Let's find a crystal among 12 crystals that contain cadmium whose volume per atom is 12.649 Å³, within 0.900 Å³. We run SIESTA with optB88-vdW on one candidate at a time. The mean atomic mass is known for each crystal on the list:

| candidate | mean atomic mass (u) |
|---|---|
| Cd5TeSe2S2 (I-4m2) | 91.17 |
| KCdCl3 (cubic perovskite) | 51.57 |
| Cd6Se5S (R3) | 91.78 |
| CdSnTe2 (P-6m2) | 121.58 |
| ZnCdSe2 (P3m1) | 83.93 |
| RbYCdN2 (P222) | 62.96 |
| CdTe (zinc blende) | 120.00 |
| LuCdSn (half-Heusler) | 135.36 |
| CdSnO3 (C2/m) | 55.82 |
| CdAg2 (Immm) | 109.38 |
| MgCdHF3 (Cmcm) | 32.45 |
| Cd2AsPSe6 (R3) | 80.45 |

To choose the next candidate, we lean on earlier results for crystals that contain cadmium, which show that those with a higher mean atomic mass mostly have a larger volume per atom.

Starting with CdTe, the volume per atom is 36.126 Å³.

The result exceeds the target. The next choice, MgCdHF3, has a lower mean atomic mass of 32.45 u and gives 12.622 Å³.

MgCdHF3 meets the target with 12.622 Å³. That took two runs.